### Determination of the biaxial strain in the (0001) plane yielding a specified mean nearest-neighbour distance for Mg2SiGeO6 (R3)

A mean nearest-neighbour distance of 1.849 Å, within 0.001 Å, was sought for Mg2SiGeO6 (R3) by varying the biaxial strain in the (0001) plane. All runs were performed with PBEsol in Quantum ESPRESSO. Calculations can be performed only at the following settings: -0.5, 0, +0.5 and +1 %.

The search was begun at 0 %, where 1.853 Å was obtained.
Because stretching a crystal usually moves its atoms apart, a value that is too high indicates on which side the next setting should lie. Accordingly, −0.5 % was tried, with a result of 1.849 Å.
As this falls within the tolerance, no further settings were examined.